# A crystal among films that contain sulfur with the target work function

To find which of 12 films that contain sulfur has a work function within 0.09 eV of 4.27 eV, I calculated the candidates in turn with r2SCAN, using the unnamed code.

From earlier calculations, the mean nearest-neighbour distance of each candidate is already known:

| candidate | crystal structure | film | mean nearest-neighbour distance (Å) |
|---|---|---|---|
| TaNb3S8(100) | Cmmm | 8.5 Å | 2.3622 |
| Sn4S5(001) | I4/m | 8.3 Å | 2.6588 |
| Cu2PS4(100) | I-42m | 13.3 Å | 2.1046 |
| ThS(110) | rock salt | 8.0 Å | 2.8225 |
| MgNb2S4(100) | Pnnm | 11.5 Å | 2.4615 |
| InBiS2(100) | P2_1/m | 12.5 Å | 2.5967 |
| Co3Pd2PtSO5(100) | – | 13 Å, S at the surface | 1.9257 |
| Nb3S4(0001) | P6_3/m | 5.0 Å | 2.4079 |
| CeS(110) | – | 10 Å, Ce at the surface | 2.8006 |
| Sn2SeS(11-20) | R-3m | 10.5 Å | 2.7770 |
| Ti3SeS2(10-10) | – | 8 Å, Se at the surface | 2.4281 |
| NbS(11-20) | NiAs type | 4.9 Å | 2.4333 |

For films that contain sulfur, previous results suggest that a larger mean nearest-neighbour distance tends to mean a smaller work function, and I picked candidates accordingly.

The first candidate was NbS(11-20). Its work function is 3.60 eV. As the last result was too low, the search moved to a smaller mean nearest-neighbour distance and took TaNb3S8(100) (2.3622 Å), giving 5.26 eV. A straight line through the last two results puts the target at a mean nearest-neighbour distance of about 2.4046 Å. Of the crystals left, Nb3S4(0001) comes nearest (2.4079 Å), and it gave 4.29 eV. So this one fits, and I did not need to look further.